Screening crystals of two elements for a target product of resistivity and mean free path

Which of 11 crystals of two elements has a product of resistivity and mean free path of 4.0 ×10⁻¹⁶ Ω m², to within 0.2 ×10⁻¹⁶ Ω m²? We calculate the product of resistivity and mean free path for one candidate at a time, using PBEsol in FLEUR MaX-R8.1. These calculations start from crystal structures that had been relaxed with another method, namely r2SCAN.

Earlier calculations provide the following values of the Fermi velocity for the candidates.

```
candidate	structure	mean Fermi velocity (×10⁵ m/s)
CuAg	WC type	11.0
AlPd	CsCl type	9.7
VRe	CsCl type	5.3
AgPd	WC type	6.6
VW	CsCl type	5.8
PtRu	WC type	3.6
VMo	CsCl type	6.7
IrRu	WC type	5.5
RhRu	WC type	4.6
PdPt	P4/mmm	3.3
LiPd	CsCl type	7.3
```

In earlier results for crystals of two elements, the Fermi velocity and the product of resistivity and mean free path mostly rise together, with a higher Fermi velocity going with a larger product of resistivity and mean free path. This tells us which candidate to pick.

The first candidate is AgPd. Its product of resistivity and mean free path comes out as 9.1 ×10⁻¹⁶ Ω m². Too high. Following the rule of thumb, we move to a lower Fermi velocity and try PdPt (3.3 ×10⁵ m/s), which gives 4.1 ×10⁻¹⁶ Ω m². This is close enough, so this crystal is our answer after two runs.